Goal: a band gap of 2.98 eV for Mg2ZnO3 (Immm), within 0.01 eV, by adjusting the biaxial strain in the (010) plane. Calculations: PBEsol, VASP. The only settings available for runs are -2.4, -1.6, -0.8 and 0 %.

At 0 % the result is 2.79 eV.

Since the starting setting was already an extreme one and the result was too low, I could only move in one direction. The next run, with -1.6 %, gives 2.98 eV.

This lies within the tolerance, which ends the search after two runs.